Among 15 films with (10-10) faces that contain selenium, I searched for one with an ionisation energy of 6.251 eV, within 0.060 eV. The calculations used PBEsol in GPAW 26.7.0, one candidate per run.

Each candidate's band gap is known from earlier calculations, as follows:

```
candidate              crystal structure                     film  band gap (eV)
Zn3Te2Se(10-10)                        –  11 Å, Se at the surface            1.5
Sn2PbSe2S(10-10)                   P-3m1                   10.9 Å            0.2
Cd3Se2S(10-10)                         –   11 Å, S at the surface            1.2
Zn3Se2O(10-10)                         –   10 Å, O at the surface            1.0
Si5Se2O8(10-10)                        –   7 Å, Se at the surface            1.4
MgSe(10-10)                     wurtzite                    3.7 Å            3.1
HgSe(10-10)                     wurtzite                    3.8 Å            0.9
Cd3Hg3TeSe2S3(10-10)                P31m                    6.4 Å            1.5
Pb3SeS2(10-10)                     P-3m1                   11.0 Å            0.7
MgZnSe2(10-10)                    P6_3mc                    7.1 Å            1.6
Sn3Te2Se(10-10)                    P-3m1                    7.6 Å            0.4
CdPb2SeS2(10-10)                   P-3m1                   10.7 Å            0.5
Pb3Te2Se(10-10)                    P-3m1                    7.7 Å            0.5
ZnBe3Cd2Te3Se3(10-10)               P31m                   12.2 Å            1.7
Al6SeC3S2(10-10)                    P31m                   10.4 Å            1.5
```

Among films with (10-10) faces that contain selenium, a larger band gap mostly goes with a higher ionisation energy. That is what earlier results show. It guided my choice here.

1. I started with CdPb2SeS2(10-10), which gives 4.970 eV.
2. This falls short. ZnBe3Cd2Te3Se3(10-10) has a larger band gap, 1.7 eV, so I tried it next. It gives 5.435 eV.
3. That is too low. So the next candidate has a larger band gap: MgSe(10-10), at 3.1 eV. It gives 6.212 eV.

This is the one. The search among the crystals stops here.